The task is to find, among 14 crystals that contain samarium, one with a maximum atomic spin moment of 5.677 μB ± 0.020 μB. Candidates are calculated one after another with PBEsol in FLEUR MaX-R8.1.

For each candidate, the table lists the density of states near the Fermi level obtained in earlier calculations.

```
candidate  structure  DOS within 0.2 eV of the Fermi level (states/eV per atom)
SmSbTe        P4/nmm                                                      3.146
SmIn5Rh       P4/mmm                                                      1.730
SmPTe         P4/nmm                                                      3.482
SmCo2Ge2      I4/mmm                                                      2.070
Sm2TeS2        P-3m1                                                      3.093
SmAgO2      P6_3/mmc                                                      1.258
KSmO2       P6_3/mmc                                                      1.482
NaSmO2      P6_3/mmc                                                      1.427
SmBiTe        P4/nmm                                                      3.309
SmCd       CsCl type                                                      4.392
Sm2CuO4       I4/mmm                                                      1.649
LiSmO2      P6_3/mmc                                                      1.405
SmMn2Si2      I4/mmm                                                      2.184
SmRu3Si2      P6/mmm                                                      2.158
```

For crystals that contain samarium, earlier results suggest that the density of states near the Fermi level and the maximum atomic spin moment mostly rise together. Candidates with a higher density of states near the Fermi level are therefore expected to have a larger maximum atomic spin moment. SmCo2Ge2 is calculated first, and its maximum atomic spin moment is 5.474 μB. The value is too low. We move to a higher density of states near the Fermi level and take Sm2TeS2 (3.093 states/eV per atom), which gives 5.330 μB. The rule of thumb fails for Sm2TeS2, whose result moved away from the target. The density of states near the Fermi level is not all that counts, and further candidates are tried. Since the value is too low, the next crystal should have a higher density of states near the Fermi level. The choice is SmCd, at 4.392 states/eV per atom, and it yields 5.680 μB. This value satisfies the tolerance, and the search among the crystals stops with this one.